For HfGe2SnO8 (Cmm2), which biaxial strain in the (010) plane brings the minimum direct gap to 1.29 eV, within 0.05 eV? Each trial is a PBEsol calculation in Quantum ESPRESSO. The available settings are -2.4, -1.2, 0, +1.2 and +2.4 %. There are no runs at any other setting.

Starting point: 0 %, which gives 1.79 eV.

Too high, and one run alone gives no direction. At +1.2 % the result is 1.53 eV.

A straight line through the last two runs reaches the target at about +2.3 %. The nearest available setting is +2.4 %, which gives 1.27 eV.

That is within the tolerance, so the search stops here.